The task is to find, among 14 crystals of three elements, a crystal whose mean nearest-neighbour distance is 2.84 Å within 0.03 Å. I run PBEsol+D3 in SIESTA for one candidate after another. I list the known mean atomic mass for each candidate here.

| candidate | structure | mean atomic mass (u) |
|---|---|---|
| CdHg2Se3 | Cm | 125 |
| AlCuSe2 | I-42d | 62 |
| Al2GaAs3 | P3m1 | 58 |
| In2BiSb | R3m | 140 |
| GaInSb2 | Ima2 | 107 |
| ZnCd5O6 | P-3m1 | 60 |
| Ga4As3P | P-43m | 67 |
| Si4PbC5 | R3m | 38 |
| LiInSe2 | R-3m | 70 |
| ZnCdO2 | P3m1 | 52 |
| Cd4TeS3 | P3m1 | 84 |
| KPbF3 | cubic perovskite | 61 |
| CaPb2O5 | C2/c | 67 |
| Ga2InN3 | P6_3mc | 49 |

Among crystals of three elements, earlier results show that a higher mean atomic mass mostly comes with a larger mean nearest-neighbour distance. So I use the mean atomic mass to decide which candidate to try.

I start with ZnCdO2. The calculation gives 2.03 Å. I need a higher value, so I go to a crystal with a higher mean atomic mass. For In2BiSb, with 140 u, I get 2.84 Å. This is the crystal I was after, which ends the search.